## Finding a target elastic constant C11 among crystals of space group R3c that contain oxygen

We calculate the elastic constant C11 of 13 crystals of space group R3c that contain oxygen one after another, with MACE-MPA-0 in MACE 0.3.16, until one lands within 6.00 GPa of 217.79 GPa.

Each candidate already has a calculated volume per atom. The values are these:

| candidate | volume per atom (Å³) |
|---|---|
| GdGaO3 | 11.65 |
| ScAlO3 | 10.02 |
| ZnSiO3 | 8.73 |
| LuGaO3 | 11.58 |
| ScGaO3 | 10.96 |
| MnSnO3 | 12.41 |
| CdSnO3 | 12.84 |
| ScFeO3 | 11.32 |
| MgRuO3 | 10.63 |
| ScInO3 | 12.62 |
| NaNbO3 | 12.60 |
| AlFeO3 | 9.66 |
| YGaO3 | 11.76 |

In crystals of space group R3c that contain oxygen, a larger volume per atom usually comes with a lower elastic constant C11, according to earlier results. The search relies on this.

For ScGaO3, the first candidate, the calculation gives 303.60 GPa.

Since the value is too high, we choose NaNbO3, whose volume per atom is larger at 12.60 Å³. Its result is 179.60 GPa.

A linear estimate points to a volume per atom of roughly 12.09 Å³. The closest remaining candidate is MnSnO3, with 12.41 Å³. It yields 283.94 GPa.

The search ends without a match. The results so far and the search rule place the wanted crystal at a volume per atom between 12.41 Å³ and 12.60 Å³, but no untried candidate falls in that range. The closest result is that of NaNbO3, at 179.60 GPa.